## The minimum direct gap of crystals of space group Cm: a targeted search

The question is which of 10 crystals of space group Cm has a minimum direct gap of 0.39 eV, within 0.08 eV. We calculate the minimum direct gap for one candidate at a time, with TPSS in VASP. We took the crystal structures from an earlier relaxation with PBE. For every candidate, the mean atomic mass is known beforehand. It is given in the following table.

```
candidate    mean atomic mass (u)
Cd3Pb2TeSe4                 119.5
GeSnSb4Se8                   93.6
AlIn4SbP4                    73.2
ScAl3O6                      22.2
Ge2Sn2Te3Se                 105.6
Mg2Cd3TeSe4                  82.9
Si5SnC6                      27.6
AlIn5P6                      65.6
AlGa2InAs4                   72.6
AlB5P6                       22.2
```

To guide the choice, we rely on a trend seen in earlier results for crystals of space group Cm: where the mean atomic mass is higher, the minimum direct gap is mostly smaller.

For AlIn4SbP4, the first candidate, the minimum direct gap is 0.17 eV.

That is too low, so a crystal with a lower mean atomic mass is next: AlIn5P6, with a mean atomic mass of 65.6 u. It gives 0.97 eV.

A straight line through the last two results puts the target at a mean atomic mass of about 71.1 u. Of the remaining candidates, AlGa2InAs4 (72.6 u) comes nearest. It gives 0.39 eV.

Hence this crystal is the one we set out to find, and the search ends.